### Finding the strain along [1-100] under uniaxial stress that gives Zn2SeS (R3m) a chosen band gap

For Zn2SeS (R3m), we search for the strain along [1-100] under uniaxial stress that brings the band gap to 2.347 eV, accepting any result within 0.009 eV. All runs use GLLB-SC in GPAW. Before these calculations, all structures were relaxed with a different method, PBE. Runs are available at 0, +0.75, +1.5 and +2.25 % and at no other settings.

The first run, at 0 %, gives 2.462 eV. With the first run at a limit of the range and its value too high, the remaining choices all lie on one side. The run at +1.5 % yields 2.376 eV. Drawing a straight line through the last two points puts the target near +2.01 %. We run the closest available setting, +2.25 %, and obtain 2.329 eV. Since +1.5 % and +2.25 % are neighbours among the available settings and the target of 2.347 eV lies between their results, there is nothing further to try. Neither result is within the tolerance. The nearer one belongs to +2.25 %, at 2.329 eV. Interpolating linearly between them, the target would be met at roughly +1.96 %.

Below is a summary of all runs described in this section, in the order in which they were carried out.

| strain (%) | band gap (eV) |
|---|---|
| 0 | 2.462 |
| 1.5 | 2.376 |
| 2.25 | 2.329 |